This section follows a search for the biaxial strain in the (001) plane that brings the volume per atom of ScVAs3I3 (Pm) to 28.10 Å³, with a tolerance of 0.07 Å³, based on PBE+D3(BJ) runs in VASP 6.6.1. Runs are available at -2.4, -1.2, 0, +1.2 and +2.4 % and at no other settings, which means the setting in question can only be one of these.

The search begins at 0 %, where the result is 27.71 Å³. It is known that stretching a crystal usually gives it more volume. With the current value too low, this pointed the search toward +1.2 %, and the run there gave 28.08 Å³. This satisfies the tolerance, and the search is complete.